Goal: find the biaxial strain in the (001) plane at which the band gap of GaInP2 (I-42d) is 0.89 eV, give or take 0.02 eV. The calculations are done with PBEsol in Quantum ESPRESSO. Runs can only be done at the following settings: -3, -1.5, 0, +1.5 and +3 %.

Our first run is at 0 %, with a result of 1.09 eV.

The value is too high, but one run does not show the direction. We try +1.5 % next and get 0.89 eV. This is close enough to the target of 0.89 eV, which ends the search after two runs.